Question: which of 12 crystals of space group I-4m2 reaches a transverse speed of sound of 3.6 km/s, within 0.1 km/s? Candidates are taken one by one and calculated with PET-MAD-S 1.6 in UPET. The mean atomic mass of each candidate is already known and is listed below.

```
candidate   mean atomic mass (u)
TiSi4C5                       22
Ga2InN3                       49
GaIn2As3                      87
In3SbAs2                     103
In5SbAs2P2                    91
Ga2InSb2As                    95
GaIn2P3                       65
Al3SbAs2                      59
NbWO4                         57
Ga3SbAs2                      80
ZnCd2S3                       64
ScBSe3                        59
```

Among crystals of space group I-4m2, a higher mean atomic mass has mostly gone with a lower transverse speed of sound in earlier results. The search uses this to pick candidates.

1. For In5SbAs2P2, the first candidate, the result is 2.2 km/s.
2. That is below the target, so the next candidate has a lower mean atomic mass: ZnCd2S3, at 64 u. It gives 2.1 km/s.
3. The result for ZnCd2S3 moved away from the target, against the rule of thumb. So mean atomic mass alone does not settle it, and the search goes on. Since the value lies below the target, we take TiSi4C5, whose mean atomic mass is lower at 22 u. Its result is 6.0 km/s.
4. Through the last two results a straight line suggests a mean atomic mass near 48 u. Ga2InN3, at 49 u, is the nearest of the remaining candidates and gives 3.6 km/s.

This crystal is the one that was looked for, so the search stops here.